The question now is which of 10 crystals of space group P2_1 has a Debye temperature of 308.17 K, to within 10.00 K. I calculate the Debye temperature with PET-OMAD-S in UPET, one candidate at a time. Earlier calculations give me the mean nearest-neighbour distance for each candidate, as follows.

| candidate | mean nearest-neighbour distance (Å) |
|---|---|
| RuMoGe2 | 2.468 |
| WMoO6 | 1.783 |
| TiPtSiGe | 2.516 |
| HfWO4 | 2.035 |
| Mg2SiGeN4 | 1.854 |
| Cu3PS4 | 2.151 |
| Pt2AsN3 | 1.750 |
| Cd2SiGeN4 | 1.898 |
| GeSn | 2.588 |
| GaInSeS | 2.475 |

For crystals of space group P2_1, I know from earlier results that the Debye temperature mostly falls as the mean nearest-neighbour distance rises. Where I need a lower Debye temperature, I pick a candidate whose mean nearest-neighbour distance is larger.

1. My first choice is Pt2AsN3, with a result of 363.43 K.
2. Too high, then. I move to Mg2SiGeN4, whose mean nearest-neighbour distance is larger at 1.854 Å, and get 725.34 K.
3. This goes against the rule of thumb: Mg2SiGeN4 takes me further from the target. So the mean nearest-neighbour distance is not the whole story, and I keep going. Since the value lies above the target, I choose a crystal with a larger mean nearest-neighbour distance. This is TiPtSiGe (2.516 Å), which gives 302.90 K.

This is close enough to the target of 308.17 K, so I stop here with this crystal after three runs.